The question was which of 10 crystals of three elements had a minimum direct gap of 1.954 eV, within 0.060 eV. It was answered by LDA calculations in CP2K, one candidate after another. Before the search, the formation energy of each candidate was already known from earlier calculations:

| candidate | structure | formation energy (eV/atom) |
|---|---|---|
| AlBN2 | P-4m2 | −1.38 |
| GaInSe2 | P-3m1 | −0.50 |
| In2CdO4 | spinel | −1.65 |
| ZnGa2Se4 | I-4 | −0.63 |
| NaLaTe2 | R-3m | −1.39 |
| B2PN | Amm2 | −0.35 |
| ZnCd3Te4 | P3m1 | −0.36 |
| CdPbI4 | P3m1 | −0.95 |
| Si5GeP8 | Cc | 0.01 |
| Na2CaSe2 | Ibam | −1.29 |

Earlier results for crystals of three elements showed that those with a higher formation energy mostly had a smaller minimum direct gap. This guided the choice of candidates.

First, ZnCd3Te4 was calculated, giving 0.689 eV.

To raise the value, a lower formation energy was needed. Na2CaSe2, with a formation energy of −1.29 eV/atom, came next and gave 2.006 eV.

The value was within the tolerance, so this crystal was taken as the result of the search.